This part of the data set asks at which biaxial strain in the (001) plane the density of WMoSe2S2 (Pm) reaches 7.752 g/cm³, within 0.010 g/cm³. The answer comes from calculations with GFN1-xTB in tblite. The settings covered by the runs are -1.5, -1, -0.5 and 0 %. No other settings can be checked with this data.

The first setting tried is 0 %, and the result is 7.612 g/cm³. So far the value is too low. It is known that stretching a crystal usually lowers its density. This points to -1 % as the next setting, and the run there gives 7.746 g/cm³. That lies close enough to the target of 7.752 g/cm³, so no further runs are needed.